Goal: find the biaxial strain in the (110) plane that brings the volume per atom of Ba2Zr6BCl17 (I4/m) to 25.640 Å³ within 0.090 Å³, using PET-MAD-S 1.6 calculations in UPET. Only the following settings can be run: -2.4, -1.2, 0, +1.2 and +2.4 %.

Starting point: 0 %, with a result of 26.122 Å³. Status: the value is too high. From physics, stretching a crystal usually gives it more volume. I therefore ran -2.4 % next, which returned 25.198 Å³. The straight line through the last two results meets the target at about -1.3 %. At -1.2 %, the closest setting, the result is 25.654 Å³. That is within tolerance, so I stopped there.